We search 10 point defects in crystals that contain tin for one whose maximum gap near the Fermi level equals 0.72 eV within 0.05 eV. Each candidate in turn gets a calculation with r2SCAN in VASP. The table below lists the distance to the site's neighbours of every candidate, taken from earlier calculations.

| candidate | crystal structure | defect | mean distance to neighbours (Å) |
|---|---|---|---|
| SnPbTeS | R3m | As-doped, cell of 28 atoms | 3.00 |
| GeSn3O8 | Immm | N-doped, cell of 24 atoms | 2.07 |
| YNbNi2Sn2 | R3m | Ca-doped, cell of 24 atoms | 3.01 |
| SnBiSbSe4 | – | Cd-doped, sheet, cell of 28 atoms | 2.92 |
| Si5SnN8 | Pm | 12.5% O | 1.68 |
| ThPtSn | half-Heusler | Hf-doped, cell of 24 atoms | 2.75 |
| GeSnBi4Se8 | – | 12.5% Pb, sheet | 3.06 |
| SiGe2Sn | I-42d | Sb-doped, cell of 32 atoms | 2.72 |
| Sr3Sn2O7 | Cmcm | Sb-doped, cell of 24 atoms | 2.05 |
| Ba2SrSn3O9 | P-3m1 | N-doped, cell of 30 atoms | 2.10 |

Among point defects in crystals that contain tin, a larger distance to the site's neighbours mostly goes with a smaller maximum gap near the Fermi level, as earlier results show. The search uses this to choose its candidates. A first calculation for Si5SnN8 with 12.5% O yields 1.03 eV. The result lies above the target. We therefore turn to Sb-doped Sr3Sn2O7, whose distance to the site's neighbours of 2.05 Å is larger, and obtain 2.26 eV. Sb-doped Sr3Sn2O7 does not follow the rule of thumb: its result lies further from the target, so more than the distance to the site's neighbours matters. A larger distance to the site's neighbours should bring the value down, so we try Ca-doped YNbNi2Sn2 (3.01 Å) and find 0.36 eV. A linear estimate from the last two results points to a distance to the site's neighbours near 2.83 Å. The closest remaining candidate is Hf-doped ThPtSn (2.75 Å), which yields 0.78 eV. Too high, so we pick a crystal with a larger distance to the site's neighbours, namely Cd-doped SnBiSbSe4 at 2.92 Å. It yields 0.72 eV. So the search ends here, with the crystal it looks for.